### Which share of Tl replaced by K gives TlBiS2 (R-3m) the band gap we want

At what share of Tl replaced by K does the band gap of TlBiS2 (R-3m) come to 1.62 eV, to within 0.06 eV? I looked for it with PBE0, run in VASP 6.6.1. The geometries come from an earlier relaxation with r2SCAN. That is not the method behind the values here. Any run would have to use one of 0, 33.3, 66.7 and 100 %.

I started at 66.7 %. That gives 2.41 eV. The value is above the target. With a single run the direction is unclear, so I tried 100 %. That gives 2.85 eV. From the last two runs, a linear estimate gives about 7 %. The closest available choice is 0 %. The result there is 1.65 eV. That is close enough to the target of 1.62 eV, and I stopped there.

Here are all the runs, in the order I made them.

| share replaced (%) | band gap (eV) |
|---|---|
| 66.7 | 2.41 |
| 100 | 2.85 |
| 0 | 1.65 |